Picking a crystal by its density from among crystals that contain tellurium

My aim was a crystal with a density of 8.193 g/cm³, within 0.080 g/cm³, chosen from 10 crystals that contain tellurium. I calculated each candidate's density in turn with PBEsol in VASP.

The mean atomic mass is already known for all candidates, as listed here:

```
candidate	structure	mean atomic mass (u)
CsAuTe	Pmma	152.5
ZnSnTe2	R-3m	109.8
Li2GaInTe4	I-4	88.6
Pb8Te7Se	Fmm2	164.4
BeCd2Te3	P3m1	102.8
Cd2Hg8TeSeS8	Pm	114.6
Al3InCu2Au2Te8	C2	108.6
CdHg5Te6	P31m	156.7
LaYTe3	P3m1	122.1
AsTe	P6_3/mmc	101.3
```

For crystals that contain tellurium, earlier results show a clear tendency: a higher mean atomic mass mostly comes with a higher density. I let this guide the choice.

I began with Cd2Hg8TeSeS8 and got 7.173 g/cm³. That is too low, so next comes a crystal with a higher mean atomic mass: CsAuTe, with 152.5 u. It gives 6.578 g/cm³. With CsAuTe, the value went the wrong way despite the rule of thumb. Clearly the mean atomic mass is not the whole story, and the search continues. Falling short of the target, I turned to a crystal with a higher mean atomic mass, Pb8Te7Se at 164.4 u. It gives 8.214 g/cm³. So this is the crystal the search was meant to find.